For Ga4SbP3 (Amm2), we look for the strain along [100] under uniaxial stress that gives a volume per atom of 23.135 Å³, to within 0.010 Å³. Each run is a PBE calculation in VASP. The choice is restricted to 0, +0.5, +1 and +1.5 %, since these are the only settings at which a run can be made.

The first run, at 0 %, gives 23.011 Å³.
So far the value is too low. Physics gives a clear hint here: stretching a crystal usually gives it more volume. Following that hint, we move to +1 % and obtain 23.141 Å³.
This meets the tolerance, and no further runs are needed.
For exactly 23.135 Å³, interpolation between the runs suggests a setting of about +0.954 %.